Calculations with PBE in Quantum ESPRESSO 7.5 are made for one candidate at a time, to find which of 15 crystals that contain oxygen has a band gap of 3.32 eV within 0.10 eV.

Earlier calculations give the following values of the formation energy for the candidates.

```
candidate          structure  formation energy (eV/atom)
YMg2PO6                   Cc                       −2.53
CsYHf2O6              P4/mmm                       −3.09
CaCuSO                  Pmmm                       −1.19
Rb6ScAlO6                 Cm                       −1.93
LaTiBi2O6                 R3                       −2.11
HfSiO4                  Pmma                       −2.98
ZrO2                  P2_1/c                       −3.44
BaSrScNbO6            P4/nmm                       −3.07
BiFeO3      cubic perovskite                       −1.05
Nb2AsPO10              P-4m2                       −2.16
Li2TiWO6                Pmm2                       −2.36
Ga2O3                  P-3m1                       −1.66
MgHgO2                  P3m1                       −1.34
LaLuO3                 P-3m1                       −3.42
Ca2LiBiO4             P4/mmm                       −1.72
```

It is known from earlier results for crystals that contain oxygen that the band gap is mostly smaller when the formation energy is higher. The search is directed accordingly. The search starts with Rb6ScAlO6, giving 2.52 eV. Too low a value is obtained, so the search moves to a lower formation energy. For Li2TiWO6, with −2.36 eV/atom, the result is 1.34 eV. The result for Li2TiWO6 moved away from the target, against the rule of thumb, so the formation energy is not all that counts. The search is continued. As the value is too low, LaLuO3 is calculated next, its formation energy being lower at −3.42 eV/atom. The result is 3.27 eV. The target is met by this crystal, so no further candidates are examined.